Finding the biaxial strain in the (001) plane that gives WSnO5 (Pm) a chosen in-plane stress

We want the biaxial strain in the (001) plane at which WSnO5 (Pm) has an in-plane stress of 3.78 GPa, within 0.40 GPa. To find it, runs are made with PBEsol in VASP. Runs are possible at -1.5, -0.75, +0.75 and +1.5 % and at no other settings.

The first run, at −0.75 %, gives −2.21 GPa.

The current value is too low. It is known that more stretching needs more tensile stress, so the appropriate next step is +1.5 %, for which the value is 4.04 GPa. Since this is close enough to 3.78 GPa, the search ends at this point.